The search covers 12 films that contain palladium and seeks a net spin moment per atom of 0.304 μB, within 0.050 μB. The net spin moment per atom of each candidate is calculated separately with PBE in GPAW. The crystal structures used in these calculations had previously been relaxed with PBEsol.

Earlier calculations provide the density of states near the Fermi level for all candidates. These values are collected below.

| candidate | crystal structure | film | DOS within 0.2 eV of the Fermi level (states/eV per atom) |
|---|---|---|---|
| Co3CuPd2(11-20) | – | 8 Å, Cu at the surface | 1.03 |
| Ni3AuPd2(100) | – | 13 Å, Au at the surface | 1.38 |
| PdPt3Ru(100) | – | 8 Å, Ru at the surface | 1.52 |
| NiPd(100) | – | 13 Å, Pd at the surface | 1.54 |
| FeCo3Pd2(11-20) | – | 8 Å, Fe at the surface | 1.06 |
| FePd3(111) | Cu3Au type | 8.8 Å | 0.79 |
| FePd(11-20) | R-3m | 4.0 Å | 0.93 |
| Co3Pd2Pt(11-20) | – | 8 Å, Pt at the surface | 1.25 |
| CoAu3Pd(100) | – | 8 Å, Co at the surface | 0.83 |
| NiPdPt3(100) | – | 8 Å, Ni at the surface | 1.70 |
| CoPd(0001) | – | 8 Å, Pd at the surface | 1.00 |
| Co3Ag2Pd(11-20) | – | 8 Å, Pd at the surface | 1.08 |

Among films that contain palladium, a higher density of states near the Fermi level mostly goes with a smaller value of net spin moment per atom, according to earlier results. The search makes use of this.

The search starts with Co3Ag2Pd(11-20), whose net spin moment per atom comes out as 0.933 μB. To bring the value down, the next candidate is PdPt3Ru(100), with a higher density of states near the Fermi level of 1.52 states/eV per atom. Its result is 0.280 μB. This is the crystal that was looked for, and the search ends.